The aim was to find the pressure at which the density of Mg2Ge (antifluorite) came to 3.17 g/cm³, within 0.01 g/cm³. The runs used PET-MAD-S 1.6 in UPET. Only a fixed set of settings was available for the simulations: 0, 0.5, 1 and 1.5 GPa.

The first run, at 0 GPa, gave 3.12 g/cm³. With the current value too low, the search drew on a basic fact: pressure raises the density. Following it, the next run was made at 1 GPa and gave 3.17 g/cm³. With that, the target of 3.17 g/cm³ was met, and the search stopped.